We want to find the biaxial strain in the (0001) plane at which GaIn3Se3S (P3m1) has a volume per atom of 28.2 Å³, to within 0.1 Å³, using PBE+D3(BJ) in VASP. Because runs can only be done at -2.4, -1.2, 0, +1.2 and +2.4 %, the question has to be settled at one of these settings.

A first run at +1.2 % comes out at 27.8 Å³.

Our current value is too low. Physics points the way here: stretching a crystal usually gives it more volume. Following that, we moved to +2.4 % and obtained 28.3 Å³.

With that, the result sits within the tolerance of the target, and the search closes after two runs.

By interpolation between the runs, exactly 28.2 Å³ corresponds to about +2.16 %.